For AgI (zinc blende), the biaxial strain in the (001) plane giving a mean nearest-neighbour distance of 2.862 Å within 0.001 Å is located with PBE calculations in VASP 6.6.1. Calculations are available only at -3, -1.5, 0, +1.5 and +3 %.

A first run at 0 % gives 2.868 Å.

-1.5 % is chosen next because the value is too high and stretching a crystal usually moves its atoms apart. It gives 2.862 Å. This lies within tolerance, so the search stops after two runs.